We want to find the share of S replaced by As at which the lattice parameter a of MoS2 (R3m) reaches 3.146 Å, within 0.002 Å. To answer this, we run calculations with LDA in CP2K. Only the settings 0, 3.12, 5.56 and 12.5 % are open to us for calculations.

At 12.5 %, our first run yields 3.167 Å. I start at one end of the range, and the result is too high. This leaves settings on one side only. With 5.56 %, the value becomes 3.152 Å.

A straight line through the last two runs reaches the target at about 2.8 %. The nearest available setting is 3.12 %, which gives 3.145 Å. Since the value is within the tolerance, the search ends.